### The effective hole mass of crystals of space group R-3m and the search for a target value

Which of 15 crystals of space group R-3m has an effective hole mass of 0.348 mₑ, within 0.040 mₑ? To answer this, the effective hole mass was calculated one candidate at a time using PBEsol in VASP.

From earlier calculations, the band gap is available for every candidate, as shown in the following table.

| candidate | band gap (eV) |
|---|---|
| SrCa4S5 | 2.15 |
| TaAgN2 | 0.95 |
| Li4SeS | 2.83 |
| Na4TlBrCl4 | 3.41 |
| ScZn2Al3O8 | 3.55 |
| YSc2InN4 | 0.64 |
| YSc2Ga2N5 | 0.88 |
| Li4AsCl | 0.33 |
| ZrSi5N8 | 1.49 |
| MgPbS2 | 0.71 |
| Cs2Sn2O3 | 0.84 |
| Li4HgP2 | 0.46 |
| GaP | 0.69 |
| Sc5Al3N8 | 0.33 |
| Ca2SbI | 0.99 |

Since earlier results for crystals of space group R-3m show that a larger band gap generally comes with a larger effective hole mass, this was used as a guide in the search. Starting with GaP, the effective hole mass comes out as 0.218 mₑ. As this is too low, a crystal with a larger band gap was needed, so YSc2Ga2N5 (band gap of 0.88 eV) came next and gave 0.621 mₑ. Since the result is too high, I chose a crystal with a smaller band gap next, namely MgPbS2 (0.71 eV), and it gives 0.322 mₑ. This meets the target of 0.348 mₑ within the tolerance, so the search ends with this crystal after three runs.